## A search over the biaxial strain in the (010) plane for a chosen volume per atom of MnZnS2 (Cm)

We determine, through calculations with PBEsol in VASP, the biaxial strain in the (010) plane at which the volume per atom of MnZnS2 (Cm) equals 19.347 Å³ within 0.030 Å³. Because the runs could be performed only at -1.5, -0.75, 0, +0.75 and +1.5 %, the search for the wanted value is restricted to these settings.

The search opens with a run at 0 %, which gives 19.524 Å³. The value so far was too high. Because stretching a crystal usually gives it more volume, the next run used −1.5 %, which gave 19.218 Å³. Following a linear estimate of about −0.87 % from the last two runs, we take the closest available setting, −0.75 %, which gives 19.368 Å³. The value is therefore acceptable, and the search concludes after three runs in total.